Finding a crystal with a given ionisation energy among films with (10-10) faces

The question here is which of 8 films with (10-10) faces has an ionisation energy of 5.66 eV, within 0.03 eV. The ionisation energy is calculated with WC in GPAW, one candidate at a time. All crystal structures were first relaxed with PBEsol, and the calculations were then done on those structures. For each candidate, the band gap from earlier calculations is as follows.

```
candidate      crystal structure    film  band gap (eV)
CdTe(10-10)             wurtzite  15.8 Å           1.15
ScAuO2(10-10)           P6_3/mmc  11.2 Å           1.93
BP(10-10)               wurtzite  11.0 Å           0.56
AlAs(10-10)             wurtzite  13.9 Å           1.40
SiO2(10-10)               P3_221  11.4 Å           2.63
InSb(10-10)             wurtzite   4.0 Å           1.21
InAs(10-10)             wurtzite  14.9 Å           0.39
ZnSe(10-10)             wurtzite  13.8 Å           1.61
```

Earlier results for films with (10-10) faces show that those with a larger band gap mostly have a higher ionisation energy. This guides the choice of the next candidate. We start with SiO2(10-10). Its ionisation energy is 7.41 eV. Since the result exceeds the target, the next choice is CdTe(10-10), whose band gap of 1.15 eV is smaller. It yields 5.28 eV. Drawing a straight line through the last two results, we expect the target near a band gap of 1.41 eV. AlAs(10-10), with 1.40 eV, is the nearest remaining candidate and gives 5.35 eV. Too low. Moving to a larger band gap, the search takes ZnSe(10-10), at 1.61 eV, which returns 5.68 eV. This crystal is the one the search was for. It took four runs to find it.